Target minimum direct gap of Al3GaIn2P6 (P-4m2) and the biaxial strain in the (110) plane that yields it

For Al3GaIn2P6 (P-4m2), we vary the biaxial strain in the (110) plane until the minimum direct gap matches 1.651 eV within 0.010 eV. All runs use PBE in VASP. Before computing these values, we optimize the structures with PBEsol. The available settings are limited to -3, -2, -1 and 0 %.

The search begins at -2 %, which gives 1.491 eV.

The value falls short of the target. To find the direction, we run a second calculation at 0 %, which gives 1.647 eV.

This lies within the tolerance of the target, and the search ends here.